## The band gap of crystals that contain zinc and the search for a prescribed value

It is asked which of 11 crystals that contain zinc has a band gap of 4.225 eV, within 0.200 eV. The band gap is calculated with WC in FLEUR for one candidate at a time. The structures used here had previously been relaxed with PBE.

Values of the mean atomic mass, known beforehand for every candidate, are collected in the following table.

| candidate | mean atomic mass (u) |
|---|---|
| TaZn2Ru (Heusler) | 103 |
| Zn2SeS (Pmn2_1) | 60 |
| ZnAl2S4 (spinel) | 35 |
| ZnO (rock salt) | 41 |
| MgZnO2 (P3m1) | 30 |
| ZnTe (P6_422) | 96 |
| La2ZnNiS6 (R-3) | 59 |
| LiZnF3 (Cmcm) | 26 |
| MgZn4GaOs2 (R-3m) | 92 |
| MgZnSi2O6 (R3) | 24 |
| Zn2TeSe (R3m) | 84 |

Among crystals that contain zinc, earlier results indicate that the band gap is mostly smaller where the mean atomic mass is higher. The candidates are selected with this in mind.

As the first candidate, Zn2TeSe is taken. Its band gap comes out as 0.353 eV.

The value is too low. The next candidate is therefore LiZnF3, whose mean atomic mass is lower, at 26 u, and for which 4.290 eV is obtained.

The result lies within the tolerance of the target, so this is the crystal that was looked for, and the search is concluded after two runs.